Among 11 crystals that contain titanium, a crystal with a density of states near the Fermi level of 0.50 states/eV per atom, within 0.02 states/eV per atom, was sought by calculating the density of states near the Fermi level of one candidate after another with PBE in FLEUR MaX-R8.1. The underlying structures are those obtained from an earlier relaxation with PBEsol. The candidates are listed below together with their known mean atomic masses.

| candidate | structure | mean atomic mass (u) |
|---|---|---|
| TiCo4Mo | F-43m | 63.26 |
| HfTi3 | Imm2 | 80.52 |
| ZrTiMoN3 | P3m1 | 46.18 |
| ZrHf2TiN4 | P2/m | 69.01 |
| ZrTi2TaSi4 | Pmm2 | 60.03 |
| Ti3TaSi3Ge | Pmm2 | 60.18 |
| HfTi | Pmm2 | 113.18 |
| Ti2W2CN | I-4m2 | 81.57 |
| LiTiS2 | P-3m1 | 29.73 |
| TiCu2W | P4/mmm | 89.70 |
| Ti2SiC | R-3m | 33.96 |

In earlier results for crystals that contain titanium, the mean atomic mass and the density of states near the Fermi level mostly rise together, and this relation guided which candidate came next.

A calculation for TiCo4Mo, the first candidate, yields 1.72 states/eV per atom.

This is too high, so a crystal with a lower mean atomic mass is taken next: LiTiS2, with a mean atomic mass of 29.73 u. It gives 0.49 states/eV per atom.

Its result meets the target of 0.50 states/eV per atom within the tolerance, which identifies it as the crystal sought.